The strain normal to the plane of Ga3InP4 (R3m) should come to 0.865 %, give or take 0.200 %. We vary the biaxial strain in the (0001) plane and compute the strain normal to the plane with PET-OMAD-S in UPET 0.3.1. Calculations exist for -3, -1.5, +1.5 and +3 % and for no other settings.

The first run, at -3 %, gives 1.625 %.

So far the result is too high. We know that a crystal that is stretched in a plane usually gets thinner across it. This points to -1.5 %, which gives 0.809 %.

The value is close enough. The search ends after two runs.